Which of 10 point defects in crystals that contain germanium has a maximum gap near the Fermi level of 0.413 eV, within 0.050 eV? We calculate the maximum gap near the Fermi level one candidate at a time with PBEsol in VASP. We start from the distance to the site's neighbours of the candidates, which earlier calculations provide and the following table shows.

| candidate | crystal structure | defect | mean distance to neighbours (Å) |
|---|---|---|---|
| Zr3Ge3N8 | R-3m | 16.7% Nb | 1.97 |
| Zn2SiGeP4 | I-4 | Sn-doped, cell of 32 atoms | 2.48 |
| SiGe2SnO8 | C2 | Al-doped, cell of 24 atoms | 1.75 |
| Si14GeSn | P-42m | Sb-doped, cell of 32 atoms | 2.59 |
| Si6Ge | Cm | Sb-doped, cell of 28 atoms | 2.58 |
| Ti2Pt2SiGe | R3m | B-doped, cell of 24 atoms | 2.49 |
| HfGe2SnO8 | I-4 | 12.5% F | 2.08 |
| TiGeO3 | – | Li-doped, sheet, cell of 30 atoms | 1.91 |
| Si2GeSnO8 | Cmmm | Bi-doped, cell of 48 atoms | 2.14 |
| Ba2ZnGe2O7 | P-42_1m | Sb-doped, cell of 24 atoms | 1.98 |

Earlier results for point defects in crystals that contain germanium show that those with a larger distance to the site's neighbours mostly have a smaller maximum gap near the Fermi level. We use this to guide the choice.

1. The search begins with Sb-doped Ba2ZnGe2O7 and obtains 1.477 eV.
2. Since the value is too high, we choose Sn-doped Zn2SiGeP4, with a larger distance to the site's neighbours of 2.48 Å, and obtain 1.071 eV.
3. The value lies above the target, so the next candidate has a larger distance to the site's neighbours: Sb-doped Si14GeSn at 2.59 Å, giving 0.212 eV.
4. Fitting a straight line to the last two results places the target at a distance to the site's neighbours of about 2.56 Å. Sb-doped Si6Ge, at 2.58 Å, is the closest of those left, and its result is 0.344 eV.
5. That is too low, so we take a crystal with a smaller distance to the site's neighbours: B-doped Ti2Pt2SiGe, with 2.49 Å. It gives 0.819 eV.

To meet the target of 0.413 eV, the wanted crystal should have a distance to the site's neighbours between 2.49 Å and 2.58 Å, as the rule and the results so far indicate. No candidate that remains untried lies there. The search ends with Sb-doped Si6Ge nearest, at 0.344 eV.